We searched 13 crystals of four elements for a crystal whose maximum zone-centre phonon frequency without LO shift equals 698 cm⁻¹ to within 10 cm⁻¹, calculating one candidate at a time with GFN1-xTB in tblite.

For each candidate, the mean nearest-neighbour distance was already available from earlier calculations and is listed here.

| candidate | structure | mean nearest-neighbour distance (Å) |
|---|---|---|
| Al3Ga3SbP5 | P3m1 | 2.42 |
| Nb2Mo2SeS7 | P3m1 | 2.45 |
| VW2MoS8 | Pmm2 | 2.39 |
| Al4As2PN | I-4 | 2.16 |
| Ga2In3BN6 | P3m1 | 1.96 |
| AlB3As2P2 | Cm | 2.06 |
| TaW2MoS8 | P-6m2 | 2.43 |
| AlGaInAs3 | Cm | 2.43 |
| Al7Sb2As2P3 | R3m | 2.40 |
| Ga4SbAs2P | P-42m | 2.50 |
| Al5InAs3P3 | Cm | 2.40 |
| Al6SbAsP4 | Cm | 2.39 |
| Al4In4P7N | Cm | 2.35 |

Candidates were selected using the trend found earlier for crystals of four elements: a larger mean nearest-neighbour distance mostly came with a lower maximum zone-centre phonon frequency without LO shift. The first candidate was Al6SbAsP4, for which the maximum zone-centre phonon frequency without LO shift came out as 418 cm⁻¹. Since the value fell short of the target, the next candidate had a smaller mean nearest-neighbour distance. This was Al4As2PN (2.16 Å), which gave 458 cm⁻¹. As the last result was too low, the search moved to a smaller mean nearest-neighbour distance and took Ga2In3BN6 (1.96 Å), giving 972 cm⁻¹. Fitting a straight line to the last two points gave a mean nearest-neighbour distance of roughly 2.07 Å for the target. The candidate nearest to this, AlB3As2P2 (2.06 Å), gave 700 cm⁻¹. This matched the target of 698 cm⁻¹ within the tolerance, so this crystal was the one being looked for.